Our task is to find the share of Sb replaced by P at which GaSb (zinc blende) has a volume per atom of 28.42 Å³, within 0.50 Å³. Calculations with PBE, run in VASP 6.6.1, will answer it. Only the settings 0, 25, 50, 75 and 100 % are open to calculation, and no values in between can be tried.

Starting at 50 %, we find 25.16 Å³.

We are below the target, and one run cannot show the way. A second run, at 100 %, gives 20.84 Å³.

The last step went the wrong way, so we turn to 0 %, on the other side. This gives 30.01 Å³.

Drawing a straight line through the last two results, we expect the target at roughly 17 %. We run at 25 %, the closest available setting, and obtain 27.51 Å³.

No available setting meets the tolerance. The neighbours 0 % and 25 % bracket 28.42 Å³, yet both miss it by too much. The best we can offer is 25 %, which gives 27.51 Å³. Interpolating linearly between them puts the target at roughly 16 %.